We seek the biaxial strain in the (0001) plane at which MoSeS (P-3m1) has a mean nearest-neighbour distance of 2.452 Å, within 0.001 Å. The answer comes from PET-OMat-S+D3(BJ) calculations in UPET 0.3.1. Only the settings -1.6, -0.8, 0, +0.8 and +1.6 % are available for runs.

A first run at 0 % gives 2.462 Å. The value so far is too high. It is known that stretching a crystal usually moves its atoms apart. The next run therefore used -0.8 % and gave 2.457 Å. The last two runs define a straight line. It meets the target near -1.60 %. The nearest setting we can use is -1.6 %, which gives 2.452 Å. The result lies within the tolerance. No further runs are needed.